Task: among 16 point defects in crystals that contain gallium, identify one whose maximum gap near the Fermi level is 2.314 eV to within 0.070 eV. The maximum gap near the Fermi level is obtained with PBEsol calculations in Quantum ESPRESSO 7.5, one crystal at a time. The following table lists the distance to the site's neighbours for each candidate, taken from earlier calculations.

| candidate | crystal structure | defect | mean distance to neighbours (Å) |
|---|---|---|---|
| AlGaIn3P5 | Imm2 | 20% Se | 2.65 |
| GaIn2P3 | P3m1 | Zn-doped, cell of 36 atoms | 2.41 |
| Al2GaIn4P7 | R3m | 25% Zn | 2.38 |
| Ga3AlN4 | P-43m | B-doped, cell of 32 atoms | 1.64 |
| Al2GaP3 | P3m1 | Hg-doped, cell of 24 atoms | 2.50 |
| ScZnGaO4 | R3m | P-doped, cell of 28 atoms | 2.45 |
| GaIn3P4 | P-43m | Si-doped, cell of 32 atoms | 2.50 |
| AlGaB4N6 | Pm | Ge-doped, cell of 24 atoms | 1.87 |
| Al2Ga2InN5 | R3m | 6.67% O | 2.03 |
| GaP | zinc blende | 12.5% Si | 2.30 |
| GaN | wurtzite | Si-doped, cell of 36 atoms | 1.79 |
| GaAlN2 | P3m1 | Ge-doped, +1.6% biaxial strain in the (0001) plane, cell of 32 atoms | 1.97 |
| ScAl2Ga3N6 | Cm | 8.33% C | 2.02 |
| GaHO2 | Pnma | 25% Pb | 2.31 |
| AlGa2N3 | P3m1 | P-doped, cell of 48 atoms | 2.18 |
| AlGaIn2P4 | P-4m2 | 25% Sn | 2.55 |

In earlier results for point defects in crystals that contain gallium, the distance to the site's neighbours and maximum gap near the Fermi level mostly move in opposite directions, a larger distance to the site's neighbours going with a smaller maximum gap near the Fermi level. This shapes the choice.

We begin with P-doped AlGa2N3, which gives 1.572 eV. Since the value falls short of the target, we choose a smaller distance to the site's neighbours: Ge-doped AlGaB4N6 (1.87 Å), which gives 1.202 eV. The result for Ge-doped AlGaB4N6 moved away from the target, against the rule of thumb, so the distance to the site's neighbours is not all that counts. The search continues. Since the value falls short of the target, we choose a smaller distance to the site's neighbours: B-doped Ga3AlN4 (1.64 Å), which gives 2.358 eV. B-doped Ga3AlN4 meets the target with 2.358 eV, after three runs.